This search asks which of 14 crystals of space group P6/mmm reaches a density of states near the Fermi level of 0.30 states/eV per atom, with a tolerance of 0.02 states/eV per atom. The calculations use PBE in Quantum ESPRESSO and treat the candidates one by one. It is important to know that the atomic positions and cell shapes came from an earlier relaxation with PBEsol. The table below gives the mean atomic mass of each candidate, a value we already know before the search begins.

| candidate | mean atomic mass (u) |
|---|---|
| CuSn | 91.1 |
| LaGa2 | 92.8 |
| LaNi2Si3 | 56.8 |
| YAg3Si2 | 78.1 |
| SrGa2 | 75.7 |
| YIn3Si2 | 81.6 |
| RbLi4La | 42.0 |
| FeB2 | 25.8 |
| FeSn | 87.3 |
| BaSi2 | 64.5 |
| IrSn | 155.5 |
| YRu3Si2 | 74.7 |
| ZrTi2 | 62.3 |
| RhSn | 110.8 |

For crystals of space group P6/mmm, earlier results suggest that a higher mean atomic mass usually goes together with a lower density of states near the Fermi level. This gives us a useful hint about which candidate to try next.

The first candidate is LaNi2Si3, and the calculation gives a density of states near the Fermi level of 0.47 states/eV per atom. The result is too high. Following our rule, we turn to YAg3Si2, which has a higher mean atomic mass of 78.1 u, and obtain 0.40 states/eV per atom. Estimate by straight line: mean atomic mass ≈ 108.5 u. Next RhSn (110.8 u): 0.31 states/eV per atom. This crystal therefore meets the target of 0.30 states/eV per atom within the tolerance, and the search stops after three runs.